On the share of Ge replaced by Si needed for a given lattice parameter c in GeSn (Imm2)

For GeSn (Imm2), the aim is a lattice parameter c of 7.3942 Å, within 0.0050 Å, and the share of Ge replaced by Si needed for it is sought through calculations with GFN1-xTB in tblite 0.8.0. Runs could be performed at 0, 25, 50, 75 and 100 % and at no other settings.

The search begins at 75 %, which gives 7.3005 Å. This is too low, and one run does not show which way to go, so a second run is made at 50 %. It gives 7.3131 Å. The last step went the right way but not far enough, so the next run is at 0 %, further on. It gives 7.3946 Å. Since this is within the tolerance of the target value, the search was complete after three runs. Interpolating between the runs places the exact value of 7.3942 Å at about 0.2 %.